This entry searches 8 crystals that contain antimony for one whose minimum direct gap is 1.583 eV to within 0.050 eV. Candidates are calculated one after another with PBE+D3, using VASP 6.6.1. Structural relaxation was done separately, with PBEsol, prior to the calculations reported here.

The candidates are listed below together with their known mean atomic mass.

```
candidate   structure  mean atomic mass (u)
AlGaInSb3        Imm2                    96
InAlSb2          P3m1                    96
CaSb2O6         P-31m                    42
Sr2Ca2Sb2O       Imm2                    74
AlGa2Sb3         Imm2                    89
AlIn2Sb3         Imm2                   104
Sr3SbCl3        Pm-3m                    70
Al3Ga2Sb5          C2                    83
```

For crystals that contain antimony, earlier calculations indicate that where the mean atomic mass is higher, the minimum direct gap is mostly smaller. This trend steers the search.

The calculation for Al3Ga2Sb5, the first candidate, yields a minimum direct gap of 0.933 eV. The value is too low, which points to a lower mean atomic mass. The next choice, Sr2Ca2Sb2O at 74 u, yields 0.954 eV. That is too low, so a crystal with a lower mean atomic mass is chosen next: Sr3SbCl3, whose mean atomic mass is 70 u. It gives 1.560 eV. The value is close enough to the target of 1.583 eV, so the search ends with this crystal.